### Tuning the Fermi velocity of InBSbAs (Pmm2) by pressure

Calculations with PBEsol in GPAW were used to determine at which pressure the Fermi velocity of InBSbAs (Pmm2) came to 7.6 ×10⁵ m/s, within 0.1 ×10⁵ m/s. The crystal structures had been relaxed with r2SCAN before these calculations were made. Only the settings 0, 1.5, 3 and 4.5 GPa were available for the runs.

A first run was made at 4.5 GPa and gave 7.8 ×10⁵ m/s.

Since the first run was at the limit of the range and gave too high a value, every remaining candidate lay on one side of it. The following run used 3 GPa and returned 7.6 ×10⁵ m/s. The search was therefore finished, having reached 7.6 ×10⁵ m/s within the tolerance.